For Li2TaNbO6 (R3) we search for the biaxial strain in the (0001) plane that gives a strain normal to the plane of −0.636 % within 0.080 %. Each run is a PBE calculation in Quantum ESPRESSO. Calculations can be done at -1.5, -0.75, +0.75 and +1.5 %, and at no other setting.

A first calculation at +0.75 % yields −0.416 %. Our last value was too high, and since a crystal that is stretched in a plane usually gets thinner across it, we know where to look next. The run at +1.5 % gives −0.813 %. The search ends without a match. The target of −0.636 % lies between the results for +0.75 % and +1.5 %, which are neighbouring settings, but neither result is within the tolerance. The closer one is +1.5 %, with −0.813 %. A straight line between the two results reaches the target at about +1.17 %.